# Search for a specified elastic constant C44 among crystals of space group P4mm

Among 9 crystals of space group P4mm, a crystal with an elastic constant C44 of 89 GPa within 2 GPa is sought. The elastic constant C44 is obtained for one candidate after another from EAM calculations in LAMMPS. For each candidate, the volume per atom is already known from previous calculations and is listed below.

| candidate | volume per atom (Å³) |
|---|---|
| Co3Au5 | 14.74 |
| Fe2Co3Pt3 | 12.38 |
| Fe2Co3Ni3 | 11.18 |
| Fe2Co3Pd3 | 12.74 |
| Fe2Co3Ag3 | 13.72 |
| CoNiPdPt | 12.90 |
| Ti7Al4Cu3 | 16.22 |
| Fe2Co2Ni3Pt | 11.40 |
| Ni2PdPt | 12.79 |

Earlier results for crystals of space group P4mm show that those with a larger volume per atom mostly have a lower elastic constant C44. This guides the choice of the next candidate.

1. The initial candidate is Ti7Al4Cu3, which gives 42 GPa.
2. The result lies below the target, so Fe2Co3Pd3 is taken next because of its smaller volume per atom of 12.74 Å³. It gives 95 GPa.
3. From a straight line through the previous two results, the target should lie at a volume per atom of about 13.13 Å³. The nearest remaining crystal, CoNiPdPt at 12.90 Å³, gives 90 GPa.

This is the crystal that was sought, and the search ends.